We want to find the biaxial strain in the (110) plane at which InPt5P (P4/mmm) has a volume per atom of 15.66 Å³, give or take 0.02 Å³. To get there, we run PET-MAD-S 1.6 in UPET 0.3.1. We can only run it at -1, -0.5, 0, +0.5 and +1 %, so those are the settings to pick from.

We start at +0.5 % and get 15.89 Å³. So far the result is too high. The physics helps here: stretching a crystal usually gives it more volume. Following that, we pick 0 %, which comes out at 15.79 Å³. A linear estimate based on the last two runs says about −0.65 %. The nearest setting we have is −0.5 %, giving 15.69 Å³. Good direction, so we keep going to −1 %, which gives 15.60 Å³. At this point there's nothing left to try: −1 % and −0.5 % are neighbours, 15.66 Å³ lies between their results, and both are outside the tolerance. The nearer one is −0.5 %, giving 15.69 Å³. A linear estimate places the target at about −0.67 %.

For reference, this is the full list of runs, kept in the order we ran them.

```
strain (%)  volume per atom (Å³)
0.5                        15.89
0                          15.79
−0.5                       15.69
−1                         15.60
```